Using UPET with PET-OMat-S, we calculate the minimum optical phonon frequency of one candidate at a time until one of the 15 crystals that contain gallium comes within 7 cm⁻¹ of 199 cm⁻¹.

Before starting, it helps to look at what is already known. The bulk modulus of each candidate has been calculated before and is given below.

```
candidate             bulk modulus (GPa)
AlGa5Sb6 (Pm)                         47
GaAlSb2 (P2/m)                        43
YGaPt (P-62m)                        104
Ga2InSb2As (Imm2)                     45
Al2Ga3In3As8 (P3m1)                   55
Li2La2GaSi2 (Cmc2_1)                  56
Cr2AlGaO6 (R3)                       205
AlGa4P3N2 (R3m)                       96
Al3Ga2Ni5 (P4/mmm)                   154
Al5GaN6 (R3)                         189
TiGa5Cu2 (I4/mmm)                     94
ScGaInN3 (Imm2)                      137
Al5GaSb4P2 (Cm)                       56
GaAlP2 (P3m1)                         79
MnGa2Fe (P4/mmm)                      99
```

Earlier results for crystals that contain gallium show that those with a higher bulk modulus mostly have a higher minimum optical phonon frequency. We use this to guide the choice. For AlGa5Sb6, our first candidate, the calculation gives 44 cm⁻¹. Too low. We therefore choose Al5GaN6, with a higher bulk modulus of 189 GPa, and obtain 198 cm⁻¹. This result agrees with 199 cm⁻¹ within the tolerance, and the search ends with this crystal after two runs.